This section finds the biaxial strain in the (0001) plane that gives Si5SnC6 (P3m1) a volume per atom of 11.66 Å³. The tolerance is 0.03 Å³. PBE calculations in VASP are used. Calculations can be done at 0, +0.75, +1.5 and +2.25 % only.

At +0.75 %, the first run gives 11.57 Å³. So far the value is too low. We know that stretching a crystal usually gives it more volume. The search therefore moves to +2.25 % and obtains 11.88 Å³. A straight line through the last two runs reaches the target at about +1.19 %. The nearest available setting is +1.5 %. It gives 11.72 Å³. The target of 11.66 Å³ lies between the results for +0.75 % and +1.5 %, which are neighbouring settings. Neither result is within the tolerance. The closest is +1.5 %, with 11.72 Å³. A straight line between the two results reaches the target at about +1.20 %.